Which of 11 crystals of space group P-6m2 has a minimum direct gap of 1.959 eV, within 0.100 eV? The minimum direct gap is calculated with PBE0 in PySCF for one candidate at a time. All structures used here had first been relaxed with PBE+D3(BJ).

For all candidates, the mean atomic mass is known beforehand. It is listed below.

```
candidate  mean atomic mass (u)
AlB3N4                       14
GaS                          51
InN                          64
YPbPI2                      116
WMoS4                        68
InTe                        121
AlBN2                        16
WMoSe4                       99
InS                          73
MoSeS                        69
GaSe                         74
```

Earlier results for crystals of space group P-6m2 show that those with a higher mean atomic mass mostly have a smaller minimum direct gap. This relation guides the choice among the candidates.

The first candidate is InS, whose minimum direct gap comes out as 2.144 eV.

The value exceeds the target, so the search moves to a higher mean atomic mass, taking GaSe (74 u). Its result is 2.196 eV.

The value for GaSe departs from the target, which the rule of thumb did not predict. The mean atomic mass is thus not all that counts, and the search proceeds. Since the value is too high, WMoSe4 is chosen next for its higher mean atomic mass of 99 u. It yields 2.575 eV.

The result for WMoSe4 moved away from the target, against the rule of thumb, so the mean atomic mass is not all that counts. The search goes on. To bring the value down, a crystal with a higher mean atomic mass is needed. YPbPI2, with 116 u, gives 1.993 eV.

The result agrees with 1.959 eV within the tolerance, which identifies this crystal as the one sought.